We search for the biaxial strain in the (0001) plane that brings the minimum optical phonon frequency of Mg2CdAsP (P3m1) to 78.7 cm⁻¹, allowing 3.0 cm⁻¹, using SevenNet-l3i5 in SevenNet 0.13.0. The setting can take the values -1.2, 0, +1.2 and +2.4 %, and runs at intermediate settings are not possible.

A first run at 0 % yields 85.1 cm⁻¹.

This is too high, and one run does not show which way to go. A second run at -1.2 % gives 91.4 cm⁻¹.

Drawing a straight line through the last two points gives about +1.2 %. The nearest setting we can use, +1.2 %, yields 71.9 cm⁻¹.

No setting meets the tolerance. The target of 78.7 cm⁻¹ lies between the results for 0 % and +1.2 %, which are neighbouring settings, but neither is close enough. The nearer one is 0 %, with 85.1 cm⁻¹. A straight line between the two results reaches the target at about +0.6 %.